Among 12 crystals of space group I-4, a crystal with an isotopically pure lattice thermal conductivity at 300 K of 43.4 W/(m K), within 2.0 W/(m K), is sought. Candidates are calculated one after another with PET-MAD-S 1.6, using UPET 0.3.1. The table below lists the transverse speed of sound of each candidate, as obtained in earlier calculations.

| candidate | transverse speed of sound (km/s) |
|---|---|
| LiAlGeO4 | 3.3 |
| HfGe2SnO8 | 3.3 |
| Al4GaN5 | 5.7 |
| ScAl2InN4 | 4.2 |
| HgAl2Se4 | 2.0 |
| Al4GaAs5 | 3.2 |
| YAl2InN4 | 3.6 |
| Al4GaSb5 | 2.4 |
| Tl2CuAgTe4 | 1.4 |
| Al2HgTe4 | 1.8 |
| Al4GaP5 | 4.2 |
| ZrHfGe2O8 | 3.7 |

For crystals of space group I-4, the isotopically pure lattice thermal conductivity at 300 K is mostly higher where the transverse speed of sound is higher, according to earlier results. This relation informs the selection. Beginning with Al4GaN5, the calculation yields an isotopically pure lattice thermal conductivity at 300 K of 101.7 W/(m K). To bring the result down, a candidate with a lower transverse speed of sound is needed. The next calculation is for Al4GaAs5, with a transverse speed of sound of 3.2 km/s, and gives 42.2 W/(m K). The result matches the target of 43.4 W/(m K) within the tolerance, so this crystal is the one sought, found after two runs.